Among 10 crystals that contain niobium, we seek a transverse speed of sound of 3.25 km/s, allowing a deviation of 0.03 km/s. Calculations with MACE-MPA-0 in MACE 0.3.16 proceed one candidate at a time.

Earlier calculations give the volume per atom of each candidate, as the following table lists.

| candidate | volume per atom (Å³) |
|---|---|
| HfNbSi2O8 (I-4m2) | 10.98 |
| TaNbCo6 (Fm-3m) | 12.18 |
| Ta3NbC4 (Pm-3m) | 11.24 |
| Li2NbCr3O8 (R-3m) | 11.04 |
| ZrTaNb2N4 (Cm) | 11.31 |
| TaNbCr2O8 (Imm2) | 11.32 |
| ZrHfNb2N4 (Pmm2) | 11.35 |
| Zr2HfTiNbN5 (Imm2) | 11.41 |
| NbVNi6 (C2/m) | 11.99 |
| Ta4NbW3C4 (Pm) | 13.30 |

The choice of the next candidate follows a trend seen in earlier results for crystals that contain niobium: a larger volume per atom mostly comes with a lower transverse speed of sound.

1. For NbVNi6, our first candidate, the calculation yields 3.38 km/s.
2. We are above the target and move to TaNbCo6, whose volume per atom of 12.18 Å³ is larger. This gives 3.25 km/s.

The result meets the target of 3.25 km/s, so this crystal is the one sought.